# Locating a wanted surface energy among films that contain tantalum

Which of the 12 films that contain tantalum reaches a surface energy of 2.593 J/m², within 0.090 J/m², follows from calculations with r2SCAN in the unnamed plane-wave code, run for one candidate at a time. The following table gives the mean nearest-neighbour distance of each candidate from earlier calculations.

```
candidate,crystal structure,film,mean nearest-neighbour distance (Å)
Sr2TaGaO6(100),I4/m,11.1 Å,2.03
ScHfTaO6(100),P4_2nm,9.6 Å,1.95
Ta2AsP(100),Imm2,10.1 Å,2.50
TaVO5(010),P2_1/m,7.5 Å,1.76
Ta4WMo5(110),P4/mmm,9.0 Å,2.71
TaNbN2(110),Cmc2_1,4.1 Å,2.07
Sc2Ta2GaAs(110),F222,6.8 Å,2.70
Hf2TaSi2(100),P4/mbm,13.6 Å,2.57
TaMoN(101),P4/nmm,11.4 Å,2.14
Ta2O5(010),Pmmn,13.1 Å,1.91
TaNbC2(11-20),P-6m2,9.2 Å,2.09
TaWSi4(010),Cmmm,12.0 Å,2.55
```

In earlier results for films that contain tantalum, the surface energy is mostly higher when the mean nearest-neighbour distance is larger. The candidates are chosen with this in mind.

1. The first candidate is Ta4WMo5(110). Its surface energy is 2.970 J/m².
2. The value is too high, so Hf2TaSi2(100), with a smaller mean nearest-neighbour distance of 2.57 Å, comes next and gives 2.806 J/m².
3. By a linear estimate, the target corresponds to a mean nearest-neighbour distance of about 2.39 Å. Of the candidates left, Ta2AsP(100) with 2.50 Å comes closest and returns 2.534 J/m².

This matches the target of 2.593 J/m², and the search ends after three runs.